Among 14 crystals that contain silicon, we want one with a maximum zone-centre phonon frequency without LO shift of 1014.01 cm⁻¹, give or take 30.00 cm⁻¹. The calculations use SevenNet-0 in SevenNet and treat one candidate per run. For each candidate, the volume per atom is already available from earlier calculations. The values are as follows.

\begin{tabular}{lrr}
\hline
candidate & structure & volume per atom (Å³) \\
\hline
TaAlSi2O8 & I-4m2 & 10.0 \\
Ni6Pd2SiGe7 & Pm & 14.2 \\
LaTaFe4Si4 & C2/m & 14.4 \\
ZrCo2Si6 & I4/mmm & 15.0 \\
HfTaIn2Si2 & P-3m1 & 19.0 \\
NbSiC2 & P6\_3mc & 12.3 \\
Co2RuSi6 & P-3m1 & 13.6 \\
CoPtSiGe & Pm & 14.1 \\
SiSn3O8 & Cmmm & 11.4 \\
HfVNiSi2 & I-4m2 & 14.6 \\
HfSi5N8 & Pm & 11.6 \\
Hf2SiN4 & Cc & 11.8 \\
ZrSi2GeO8 & I-4m2 & 10.5 \\
ZrTaSi2Ge2 & C2 & 16.4 \\
\hline
\end{tabular}

For crystals that contain silicon, earlier results suggest that the maximum zone-centre phonon frequency without LO shift is mostly lower when the volume per atom is larger. The choice of candidates follows this trend. First up is Co2RuSi6, with a result of 368.98 cm⁻¹. Too low, so we choose a smaller volume per atom. The next candidate is TaAlSi2O8 (10.0 Å³), which gives 1043.31 cm⁻¹. This is the crystal the search was looking for.